The aim here is to find the pressure that gives VAlGe2 (R3m) a density of 7.1 g/cm³, within 0.1 g/cm³. All runs use LDA, in CP2K. The calculations cover only the settings 0, 5, 10 and 20 GPa.

Starting at 5 GPa, the value is 5.6 g/cm³. The result so far is too low. Since pressure raises the density, the next setting is 20 GPa. It gives 7.1 g/cm³. This meets the target of 7.1 g/cm³ within the tolerance. The search is complete.